The question here is at which share of Ge replaced by Si the shear modulus of Ge (diamond) reaches 48 GPa, within 1 GPa. We answer it with PBEsol calculations in the unnamed code. The list of possible settings is short: 0, 37.5, 50, 87.5 and 100 %. Nothing outside that list can be run.

We begin at 87.5 %, which gives 60 GPa. The value is above the target, and one point doesn't show us the direction. A second run at 100 % gives 61 GPa. Wrong direction. We turn around and try 50 %, which gives 57 GPa. The direction was right, the step was too small. So we continue to 37.5 % and get 55 GPa. We keep going in the same direction, to 0 %, since the last step didn't reach the target. The result is 48 GPa. That is within the tolerance, and the search stops after five runs.